Target: a mean nearest-neighbour distance of 2.5826 Å for In2SeS (Pmn2_1), within 0.0006 Å. Setting to vary: pressure. Each value is calculated with PBE in VASP 6.6.1. The setting is limited to a fixed set. It can take 0, 2, 4 and 6 GPa, and nothing in between.

Starting at 0 GPa gives 2.5893 Å. The current result is too high. We know that pressure usually brings the atoms closer together. So we move to 4 GPa. The result there is 2.5824 Å. That is close enough to 2.5826 Å. We stop here.